Task: find the strain along [1-100] under uniaxial stress at which BN (P6_3/mmc) has a minimum direct gap of 3.460 eV (tolerance 0.008 eV). Calculations are run with rev-vdW-DF2 in VASP. Runs are possible only at the following settings: -1.5, 0, +1.5 and +3 %.

Run 1, at -1.5 %: 3.561 eV. The first run was made at an end of the available range and gave a value that was too high, so only settings on one side remain. +1.5 % was run next and gave 3.460 eV. The result lies within the tolerance of the target, so the search was ended after two runs.